### Among films that contain silicon, a crystal with the right ionisation energy

Calculations with r2SCAN in VASP, one candidate at a time, are used to find which of 12 films that contain silicon has an ionisation energy of 6.348 eV, allowing 0.070 eV. The structures themselves were not optimized in this step but had already been relaxed with PBE. What earlier calculations tell us about the band gap of the candidates is summarised in this table.

```
candidate        crystal structure                    film  band gap (eV)
SnGeSiC(11-20)                P3m1                   7.5 Å            0.3
Si2Ge3Sn(11-20)               P3m1         8.2 Å, H-capped            1.4
HfSiO4(110)                  F-43m                   8.7 Å            1.0
TiSiO4(100)                 Pmn2_1                   8.5 Å            2.5
WSiC2(11-20)                   R3m                   6.2 Å            0.2
Si2C(100)                     Imm2                   9.7 Å            0.7
Si3N4(0001)                 P6_3/m                   5.9 Å            2.7
SiS2(110)                        –  14 Å, S at the surface            2.8
SiSn(100)                     Pmm2        10.7 Å, H-capped            1.1
Si3Ge(001)                    C2/m        20.0 Å, H-capped            1.0
Si4GeC3(010)                    Cm                   8.1 Å            0.7
K2SiHF5(110)                     –  12 Å, H at the surface            5.6
```

Among films that contain silicon, the band gap and the ionisation energy tend to rise together in earlier results, so a larger band gap points to a higher ionisation energy. This helps decide where to look. The first candidate is SnGeSiC(11-20), and its ionisation energy comes out at 4.732 eV. Since the value is below the target, the search moves to a crystal with a larger band gap, namely Si3N4(0001) (2.7 eV), which gives 6.396 eV. This result is close enough to the target of 6.348 eV, which makes this crystal the one sought.